## Finding the strain along [010] under uniaxial stress that gives NbW3Mo2 (Amm2) a chosen density

The question here is at which strain along [010] under uniaxial stress the density of NbW3Mo2 (Amm2) reaches 14.62 g/cm³, within 0.01 g/cm³. We answer it with PBEsol calculations in VASP. The list of possible settings is short: 0, +0.75, +1.5 and +2.25 %. Nothing outside that list can be run.

First we try +0.75 %. The result is 14.57 g/cm³.

The result is too low. It helps to recall that stretching a crystal usually lowers its density. Following that, we try 0 %, which gives 14.62 g/cm³.

That is within the tolerance of the target, so the search ends here.